Matching a set band gap among films that contain sodium

This search covers 8 films that contain sodium. It seeks a band gap of 2.8 eV (tolerance 0.2 eV) and calculates it with r2SCAN in VASP for one candidate at a time.

For each candidate, the mean nearest-neighbour distance from earlier calculations is as follows.

```
candidate       crystal structure    film  mean nearest-neighbour distance (Å)
Na6ZnGe2(010)                C2/m  10.4 Å                                2.763
Na2Se(110)           antifluorite   4.8 Å                                2.834
NaBF4(001)                   Cmcm   3.4 Å                                1.562
NaLaO2(11-20)                R-3m   5.4 Å                                2.325
NaF(001)                rock salt  11.4 Å                                2.283
NaLaTe2(10-10)               R-3m   7.9 Å                                3.091
NaS(11-20)               P6_3/mmc   4.5 Å                                2.420
Na4SeS(101)                P4/mmm   7.7 Å                                2.817
```

Guide for films that contain sodium, from earlier results: a larger mean nearest-neighbour distance mostly comes with a smaller band gap.

1. First: NaLaTe2(10-10), with a band gap of 1.9 eV.
2. The result falls short, so the search moves to a smaller mean nearest-neighbour distance: Na2Se(110) (2.834 Å) yields 2.6 eV.

The match to 2.8 eV identifies this crystal as the one sought. Two runs were made in all.